**Screening crystals that contain strontium by band gap**

Calculations in VASP with rSCAN give the band gap of one candidate at a time. The search covers 9 crystals that contain strontium. The target is 1.34 eV, within 0.07 eV. Below is the formation energy of each candidate, taken from earlier calculations.

```
candidate  structure  formation energy (eV/atom)
BaSrZr2O6        R3m                     -3.6256
RbSr2AsI2      P-6m2                     -1.6444
Sr2ScNbO6     P4/mmm                     -3.3328
KSr2AsI2       P-6m2                     -1.6478
SrSnO3        I4/mcm                     -2.5165
Sr2ScNbO6       Pmm2                     -3.4043
Sr2NbPbO6     P4/mmm                     -2.4895
CsSr2AsI2      P-6m2                     -1.6434
NaSr2AsI2      P-6m2                     -1.5784
```

For crystals that contain strontium, earlier results help. When the formation energy is higher, the band gap is mostly smaller. The choice follows this trend.

Candidate one is CsSr2AsI2. Its calculated band gap is 0.83 eV. That is too low. So a crystal with a lower formation energy comes next: KSr2AsI2, whose formation energy is -1.6478 eV/atom. It gives 1.35 eV. Close enough. This is the crystal with a result near 1.34 eV, and no more candidates are needed.